Calculations with optB88-vdW in CP2K 2026.2 serve to find the strain along [11-20] under uniaxial stress at which the density of ZrSeS (P3m1) equals 4.687 g/cm³ within 0.006 g/cm³. Calculations are available only at -2.4, -1.2, 0, +1.2 and +2.4 %.

The first run, at 0 %, gives 4.619 g/cm³. The result is too low, and because stretching a crystal usually lowers its density, the search moves to −1.2 %, where the value is 4.652 g/cm³. Drawn through the last two runs, a straight line meets the target at about −2.5 %. The next run is at −2.4 %, the nearest setting, and gives 4.687 g/cm³. This is close enough to the target, and three runs suffice.